Mean nearest-neighbour distance of KSbF6 (P4_2/mcm) as a function of pressure

The aim is to find the pressure at which KSbF6 (P4_2/mcm) has a mean nearest-neighbour distance of 1.9621 Å, within 0.0030 Å. The mean nearest-neighbour distance is calculated with PBEsol in VASP 6.6.1. Calculations are available only at 0, 2.5, 5 and 10 GPa.

The first run, at 0 GPa, gives 1.9947 Å. The value so far is too high. Since pressure usually brings the atoms closer together, the next setting is 2.5 GPa, which gives 1.9741 Å. Drawing a straight line through the last two results gives about 4.0 GPa for the target. We use 5 GPa, the nearest available setting, and obtain 1.9605 Å. The target value 1.9621 Å is reached within the tolerance, which ends the search.